At what pressure does CO2 (Pnma) have a change in volume per atom of -19.04 %, within 0.60 %? HSE06+D3 runs in VASP are used to find out. At 1, 2, 3 and 4 GPa a run is possible, and at no other setting.

Run one: 4 GPa, giving -22.47 %.

Run one took an extreme setting and fell short. Settings on one side are all that is left. Trying 3 GPa gives -19.40 %. That is within the tolerance of the target, so the search ends.